## Tuning the density of Na2HgO2 (I4/mmm) by biaxial strain in the (001) plane

We search for the biaxial strain in the (001) plane that brings the density of Na2HgO2 (I4/mmm) to 6.158 g/cm³, with a tolerance of 0.020 g/cm³. Each run uses PBEsol in VASP. The calculations can be set up for the following settings and no others: -4.5, -3, -1.5 and 0 %.

A first run at -3 % returns 6.318 g/cm³. The value so far is too high. Since stretching a crystal usually lowers its density, the next run uses 0 %. It gives 5.996 g/cm³. Fitting a straight line to the last two results puts the target near -1.5 %. The run at -1.5 %, the nearest setting, gives 6.155 g/cm³. This falls within the tolerance. The search is complete after three runs.